# Finding the pressure for a set lattice parameter c in GeBiSbS4 (I-4m2)

The search varies the pressure until the lattice parameter c of GeBiSbS4 (I-4m2) matches 10.65 Å within 0.02 Å, using MACE-MPA-0 in MACE 0.3.16. Only the settings 0, 2, 4, 6 and 8 GPa are available for this search.

The initial setting is 0 GPa, and the result is 10.91 Å. The value so far is too high. Since pressure usually shortens the lattice parameters, the search moves to 4 GPa, which gives 10.65 Å. This result is close enough to 10.65 Å, and the search ends after two runs.